### Controlling the volume per atom of LaScO3 (C2/m) through the pressure

The question addressed here was at which pressure the volume per atom of LaScO3 (C2/m) would equal 13.44 Å³ to within 0.06 Å³. It was answered with PBE calculations in VASP 6.6.1. The grid of settings comprised 0, 3, 6, 9 and 12 GPa only.

The first run, at 3 GPa, gave 14.00 Å³. Because pressure lowers the volume per atom, and the result up to that point was too high, 6 GPa was chosen next. It gave 13.68 Å³. From the last two points, a linear estimate put the target at roughly 8.2 GPa. The closest setting, 9 GPa, was used next and gave 13.40 Å³. This agreed with the target of 13.44 Å³ within the tolerance, and no more runs were needed after three runs.